Finding the biaxial strain in the (111) plane that sets the mean nearest-neighbour distance of FeNi3 (Cu3Au type)

This search determines the biaxial strain in the (111) plane that brings the mean nearest-neighbour distance of FeNi3 (Cu3Au type) to 2.499 Å (tolerance 0.001 Å). Each run is a MACE-MPA-0 calculation in MACE. Runs are available only at 0, +1.5, +3 and +4.5 %.

A first calculation at 0 % yields 2.508 Å. With the first run at an end of the range and its result too high, the remaining candidates lie on one side. +1.5 % is run next and gives 2.505 Å. A linear estimate from the last two runs puts the target near +4.5 %. The closest setting available is +4.5 %, and it yields 2.499 Å. The value falls inside the tolerance, and the search ends here.